# Searching among crystals that contain copper for a given density

This section searches 11 crystals that contain copper for a crystal with a density of 12.72 g/cm³, to within 0.30 g/cm³. Each candidate in turn is calculated in LAMMPS 22 Jul 2025 with MEAM.

Each candidate's mean atomic mass is known beforehand and appears in the table below.

```json
[
  {"candidate": "CuPt3", "structure": "Cu3Au type", "mean atomic mass (u)": 162.2},
  {"candidate": "Co2Cu", "structure": "CdI2 type", "mean atomic mass (u)": 60.5},
  {"candidate": "Cu3Pt", "structure": "C2/m", "mean atomic mass (u)": 96.4},
  {"candidate": "Co2Cu3", "structure": "R-3m", "mean atomic mass (u)": 61.7},
  {"candidate": "CoCu", "structure": "P-3m1", "mean atomic mass (u)": 61.2},
  {"candidate": "CuPt", "structure": "C2/m", "mean atomic mass (u)": 129.3},
  {"candidate": "Cu5Pt", "structure": "P-3m1", "mean atomic mass (u)": 85.5},
  {"candidate": "Ni3Cu4", "structure": "C2/m", "mean atomic mass (u)": 61.5},
  {"candidate": "CoCu", "structure": "P-6m2", "mean atomic mass (u)": 61.2},
  {"candidate": "NiCu", "structure": "Cmmm", "mean atomic mass (u)": 61.1},
  {"candidate": "CoCu3", "structure": "Cmmm", "mean atomic mass (u)": 62.4}
]
```

Among crystals that contain copper, a higher mean atomic mass has mostly gone together with a higher density in earlier results, and the search makes use of this. The first candidate is CuPt3, whose density comes out at 18.74 g/cm³. The result lies above the target. The next candidate therefore has a lower mean atomic mass, namely Cu3Pt at 96.4 u, and gives 12.54 g/cm³. With this result inside the tolerance, the search among the crystals stops here.